This entry looks for a band gap of 0.49 eV, to within 0.10 eV, among 13 crystals that contain bismuth, calculating one candidate at a time with r2SCAN in VASP. No relaxation was part of these runs. The structures had already been relaxed with PBEsol.

For guidance, the table gives the known mean atomic mass of every candidate.

| candidate | structure | mean atomic mass (u) |
|---|---|---|
| Cs2LiBiI6 | P4/mmm | 124.3 |
| ScPb2BiS6 | Fm-3m | 86.1 |
| RbTl2BiI6 | Fm-3m | 146.5 |
| BiAsSe4 | I4_1/a | 100.0 |
| Ge2Bi2Te4Se | Cm | 128.1 |
| Al2Ga5BiO12 | R3 | 40.2 |
| InAu2Bi | P-6m2 | 179.4 |
| CoBiO3 | R3c | 63.2 |
| ScBiO3 | R3c | 60.4 |
| InBiS2 | P3m1 | 97.0 |
| GaIn3Bi3Sb | Pmm2 | 145.4 |
| CaReBiSb | I4/mmm | 139.3 |
| Al4Bi2O9 | Pbam | 44.7 |

Within crystals that contain bismuth, earlier results mostly pair a higher mean atomic mass with a smaller band gap. The selection follows this.

1. First candidate: Ge2Bi2Te4Se, with a band gap of 0.37 eV.
2. The result lies below the target, so the search moves to a lower mean atomic mass. BiAsSe4, at 100.0 u, gives 0.00 eV.
3. This goes the wrong way, with BiAsSe4 further from the target than the previous candidate. More than mean atomic mass matters here, and the search carries on. With the value too low, ScPb2BiS6 comes next for its lower mean atomic mass of 86.1 u, and it gives 0.00 eV.
4. Too low. Next is CoBiO3, which has a lower mean atomic mass (63.2 u), giving 0.54 eV.

That matches the target within tolerance, and the search ends with this crystal.